Finding the strain along [001] under uniaxial stress that gives In2Cu (antifluorite) the wanted volume per atom

At which strain along [001] under uniaxial stress does the volume per atom of In2Cu (antifluorite) reach 19.92 Å³, within 0.01 Å³? We answer this with calculations using LDA in CP2K 2026.2. One practical point before we go on: calculations can be done only at -0.8, 0, +0.8 and +1.6 %.

At +1.6 %, the first calculation gives 20.07 Å³. The current result is too high. We can use what we know, namely that stretching a crystal usually gives it more volume, to pick +0.8 % as the next setting. It gives 20.00 Å³. A straight line through the last two runs reaches the target at about -0.11 %. The nearest setting available is 0 %, and it gives 19.92 Å³. This result is within the tolerance, and we are done after three runs.